The question was at which strain along [100] under uniaxial stress the volume per atom of BiVO4 (P4/nbm) reaches 12.583 Å³, to within 0.006 Å³. I've tried to answer it with PBEsol calculations in the unnamed code. The calculations can only be run at 0, +0.8, +1.6 and +2.4 %.

To begin with I did a run at 0 % and got 12.470 Å³. So far the value had come out too low. As stretching a crystal usually gives it more volume, the sensible next step was +1.6 %, and that run gave 12.543 Å³. Drawing a straight line through the last two results gives about +2.48 % for the target. The closest setting I could use was +2.4 %, and there the result was 12.582 Å³. That falls within the tolerance, so no further runs were needed.